**Matching a set mean nearest-neighbour distance within a group of crystals of space group P2_1/m that contain sulfur**

The task is to find a crystal among 11 crystals of space group P2_1/m that contain sulfur whose mean nearest-neighbour distance is 2.2402 Å. A deviation of 0.0100 Å is allowed. We calculate one candidate after another with r2SCAN+D3(BJ) in GPAW 26.7.0. The mean atomic mass is already known for each candidate. The table lists it.

| candidate | mean atomic mass (u) |
|---|---|
| SnSeS | 77 |
| Mo2SeS3 | 61 |
| ReMoS4 | 68 |
| HfS3 | 69 |
| Sn2SeS3 | 69 |
| TiS3 | 36 |
| ReWS4 | 83 |
| ZrS3 | 47 |
| GeSeS | 61 |
| P4S5 | 32 |
| HfSeS | 97 |

For crystals of space group P2_1/m that contain sulfur, earlier results link two properties. A higher mean atomic mass mostly comes with a larger mean nearest-neighbour distance. We pick candidates with this in mind. Mo2SeS3 is calculated first. Its mean nearest-neighbour distance is 2.4192 Å. We are above the target. Next is TiS3, with a lower mean atomic mass of 36 u. Its result is 2.2451 Å. TiS3 gives 2.2451 Å, which is within the tolerance. The search is complete after two runs.